### Density of Sr2NiWO6 (Fm-3m) as a function of biaxial strain in the (111) plane

Target: a density of 7.26 g/cm³ for Sr2NiWO6 (Fm-3m), within 0.01 g/cm³. Setting: biaxial strain in the (111) plane. Method: PBEsol in GPAW. For this, the options are -2.4, -1.6, -0.8 and 0 %, with nothing outside that list.

At 0 %, the first result is 7.08 g/cm³. The value so far is too low. Since stretching a crystal usually lowers its density, the next run uses -1.6 %, which gives 7.22 g/cm³. The last two runs, joined by a straight line, suggest about -2.06 %. At -2.4 %, the nearest setting on offer, the result is 7.28 g/cm³. No setting hits the target. -2.4 % and -1.6 % are neighbouring settings whose results bracket 7.26 g/cm³, but neither is within tolerance. The closer one is -2.4 %, at 7.28 g/cm³, and a straight line between the two results crosses 7.26 g/cm³ at about -2.13 %.